The density of HfCuN2 (P3m1) as a function of strain along [0001] under uniaxial stress

Calculations with PBE, done in SIESTA, are used to find the strain along [0001] under uniaxial stress at which the density of HfCuN2 (P3m1) comes to 9.38 g/cm³, within a tolerance of 0.01 g/cm³. For reference, the available settings are -4.5, -3, -1.5 and 0 %, and no others.

We begin at 0 %, which gives 9.31 g/cm³. The current value is too low. From physics, stretching a crystal usually lowers its density, so the search steps to −3 %. This gives 9.46 g/cm³.

The last two points define a straight line that meets the target at about −1.4 %. At −1.5 %, the closest available setting, the value is 9.38 g/cm³. The value is now close enough to 9.38 g/cm³, and the search ends after three runs.